Calculations with Stillinger-Weber (LAMMPS 22 Jul 2025) are used to find the biaxial strain in the (100) plane that brings the mean nearest-neighbour distance of Cd4TeSeS2 (Amm2) to 2.5706 Å, within 0.0020 Å. Calculations are available only at the following settings: -1.6, -0.8, 0, +0.8 and +1.6 %.

At 0 %, the initial calculation yields 2.5820 Å. The result so far is too high. Given that stretching a crystal usually moves its atoms apart, −1.6 % is chosen next and yields 2.5619 Å. Taking the last two results as linear gives about −0.91 % for the target. The nearest available setting is −0.8 %, with 2.5717 Å. With this result inside the tolerance, the search concludes after three runs.

For reference, the full set of runs is tabulated below in order of execution.

\begin{tabular}{lr}
\hline
strain (\%) & mean nearest-neighbour distance (Å) \\
\hline
0 & 2.5820 \\
-1.6 & 2.5619 \\
-0.8 & 2.5717 \\
\hline
\end{tabular}